### Selecting among crystals of two elements by shortest interatomic distance

The task is to find which of 12 crystals of two elements has a shortest interatomic distance of 2.369 Å, within 0.030 Å. The shortest interatomic distance is calculated for one candidate at a time with r2SCAN in the unnamed plane-wave code.

The table below gives the known mean atomic mass for every candidate.

```
candidate           mean atomic mass (u)
InBi (zinc blende)                161.90
YSi (rock salt)                    58.50
TaN (rock salt)                    97.48
VSb (zinc blende)                  86.35
YbSi2 (fluorite)                   76.41
SiO2 (P4_12_12)                    20.03
FePt (P4/mmm)                     125.46
PbS (rock salt)                   119.63
MgSe (wurtzite)                    51.64
SbAs (NiAs type)                   98.34
Ni3Ge (Cu3Au type)                 62.18
MnCl3 (ReO3 type)                  40.32
```

Earlier results for crystals of two elements show that those with a higher mean atomic mass mostly have a larger shortest interatomic distance. The search uses this to choose the next candidate.

1. The first run, for YSi, yields a shortest interatomic distance of 2.917 Å.
2. The result is too high, so the next candidate has a lower mean atomic mass: SiO2, with 20.03 u. It gives 1.613 Å.
3. A straight line through the last two results puts the target at a mean atomic mass of about 42.33 u. Of the remaining candidates, MnCl3 comes nearest, at 40.32 u, and gives 2.369 Å.

That is within the tolerance, which ends the search with this crystal.